**Tuning the lattice parameter c of SiC (R3m) by pressure**

This workflow looks for the pressure that brings the lattice parameter c of SiC (R3m) to 37.81 Å, allowing a deviation of 0.05 Å, and answers the question with PET-OMAD-S calculations in UPET 0.3.1. No runs can be made between the listed settings, which are 0, 5, 10 and 20 GPa.

The search begins at 10 GPa, where the calculation gives 37.26 Å. The latest result is too low. The next setting is taken from the side indicated by the fact that pressure usually shortens the lattice parameters, so the search proceeds to 0 GPa, where the value is 37.80 Å. With this, the target of 37.81 Å is met within the tolerance, and no further runs are needed.